At what biaxial strain in the (11-20) plane does the volume per atom of BaO (NiAs type) reach 19.359 Å³, within 0.020 Å³? We answer this with calculations using LDA in SIESTA. Only the following settings are available for runs: -2.4, -1.6, -0.8 and 0 %.

At 0 %, the starting point, the result is 19.518 Å³. Because stretching a crystal usually gives it more volume, a result that is too high points toward -1.6 %. Running at -1.6 %, we obtain 19.203 Å³. Drawing a straight line through the last two results, we expect the target near -0.81 %. We run at -0.8 %, the closest setting available, and obtain 19.357 Å³. The value falls within the tolerance, so no further runs are needed. In all, the search took three runs.